At which share of Al replaced by Ga does Al3InO6 (R3) reach a lattice parameter a of 5.1932 Å, within 0.0090 Å? We answer that by running PBE calculations in Quantum ESPRESSO. We can only run it at 0, 33.3, 66.7 and 100 %, so those are the settings to pick from.

Our first run is at 66.7 %, and it comes out at 5.1273 Å.

The value is below the target, but one run doesn't tell us which way to move. At 0 % we get 5.0060 Å.

The last change went the wrong way. On the other side, at 100 %, we get 5.1886 Å.

This result meets the target within the tolerance, and with three runs made, we're finished.